We screen 12 crystals that contain cadmium for a longitudinal speed of sound of 2.98 km/s, allowing 0.07 km/s, with sequential PBE+D3 calculations in CP2K.

We list the known mean atomic mass of the candidates below.

```
candidate      structure  mean atomic mass (u)
CdTe         zinc blende                   120
CdO            rock salt                    64
Cd2TeS              P3m1                    96
CdS          zinc blende                    72
Cd3HgTe4           P-43m                   131
Cd4SeS3            P-43m                    78
Li4ZnCdCl8         F-43m                    35
Cd5Hg2TeS6           R3m                    92
CdSe         zinc blende                    96
Mg3CdO4            Pm-3m                    31
CdTe            wurtzite                   120
Cd3Bi2S2Cl8         C2/m                    74
```

The choice of candidates follows a trend seen in earlier results for crystals that contain cadmium. In these, a higher mean atomic mass usually comes with a lower longitudinal speed of sound.

The first candidate is Li4ZnCdCl8, whose longitudinal speed of sound comes out at 4.20 km/s. Since the result is too high, the next candidate has a higher mean atomic mass. CdO (64 u) gives 4.83 km/s. Contrary to the rule of thumb, CdO takes the value further from the target. The mean atomic mass evidently does not decide the outcome alone, and the search goes on. To bring the value down, we move to CdTe (zinc blende), which has a higher mean atomic mass (120 u). Its result is 3.16 km/s. A straight line through the last two results puts the target at a mean atomic mass of about 126 u. Of the remaining candidates, Cd3HgTe4 comes closest (131 u) and gives 3.01 km/s. The crystal thus meets the target of 2.98 km/s, and no further candidate is needed.